This record asks which of 11 crystals that contain indium has a formation energy of -0.51 eV/atom, to within 0.06 eV/atom. The formation energy is calculated for one candidate at a time with SevenNet-l3i5+D3(BJ) in SevenNet. Values of mean nearest-neighbour distance from earlier calculations are listed for every candidate below.

| candidate | mean nearest-neighbour distance (Å) |
|---|---|
| YSc5In2N8 (R3m) | 2.28 |
| Y3AlGa3InN8 (C222) | 2.08 |
| CuInS2 (I-42d) | 2.34 |
| ScAl2InO6 (P-3m1) | 1.93 |
| ScAlInN3 (Imm2) | 2.11 |
| AlIn3P2O10 (P1) | 1.71 |
| NbInGe2O8 (I-4m2) | 1.82 |
| YInH6O6 (P-6) | 1.17 |
| Al4Ga3InN8 (Cm) | 1.92 |
| YGa2InO6 (P-3m1) | 2.01 |
| Al2GaInN4 (P-42m) | 1.94 |

The choice was guided by earlier results for crystals that contain indium: where the mean nearest-neighbour distance is larger, the formation energy is mostly higher as well. The first candidate is YSc5In2N8, with a formation energy of -1.51 eV/atom. With the result too low, the next choice is CuInS2, which has a larger mean nearest-neighbour distance (2.34 Å). The calculation gives -0.55 eV/atom. At -0.55 eV/atom, CuInS2 is close enough to -0.51 eV/atom, which concludes the search after two runs.